### Finding the share of Cu replaced by Zn that gives CuBS2 (I-42d) a set distance to the site's neighbours

Task: find the share of Cu replaced by Zn at which the distance to the site's neighbours of CuBS2 (I-42d) reaches 2.297 Å within 0.001 Å, using r2SCAN+D4 calculations in the unnamed plane-wave code. The search is restricted to the settings 0, 6.25, 10 and 25 %.

At 0 %: 2.252 Å.

With the extreme setting the value is too low, which leaves settings on one side only. 6.25 % comes next and gives 2.297 Å. The result is close enough to 2.297 Å, so the search is complete after two runs.